At which share of Cu replaced by Pt does the lattice parameter a of LaCu5 (P6/mmm) reach 5.31 Å, within 0.01 Å? Calculations with PET-OMat-S in UPET answer this. The available settings are limited to 0, 40, 80 and 100 %.

The run at 100 % comes first and gives 5.45 Å. With the extreme setting, the first result was too high. The search therefore continued on the one remaining side with 80 %, which gave 5.30 Å. This meets the target of 5.31 Å within the tolerance, and the search stops after two runs. By interpolation, the value of exactly 5.31 Å corresponds to about 81.3 %.